Locating the biaxial strain in its plane at which CdCl2 (single layer) attains a required mean nearest-neighbour distance

Using VASP 6.6.1 with PBEsol, we determined which biaxial strain in its plane brings the mean nearest-neighbour distance of CdCl2 (single layer) to 2.636 Å, allowing a deviation of 0.001 Å. Runs are available at -0.8, 0, +0.8 and +1.6 % and at no other settings.

At 0 %, the calculated value is 2.630 Å. The current value is too low. As stretching a crystal usually moves its atoms apart, the appropriate next setting is +1.6 %, and this yields 2.642 Å. A straight line through the last two runs reaches the target at about +0.80 %. The nearest available setting is +0.8 %, which gives 2.636 Å. With the target of 2.636 Å now matched within the tolerance, the search ends after three runs.